Which strain along [001] under uniaxial stress gives Cd2SeS (P4/mmm) the minimum optical phonon frequency I want

I wanted the strain along [001] under uniaxial stress at which Cd2SeS (P4/mmm) has a minimum optical phonon frequency of 49.0 cm⁻¹, to within 0.7 cm⁻¹. To find it, I ran PBEsol+D3 in SIESTA. Runs are possible at -1.6, -0.8, 0, +0.8 and +1.6 % and at no other settings.

I started at −0.8 %, which gives 35.6 cm⁻¹. Too low so far. With only one point the direction is unclear, so the second run is at +0.8 %, giving 44.8 cm⁻¹. From a linear estimate over the last two runs, the target should be near +1.53 %. The nearest setting I can use is +1.6 %: 48.6 cm⁻¹. This lies within the tolerance, which ends the search after three runs.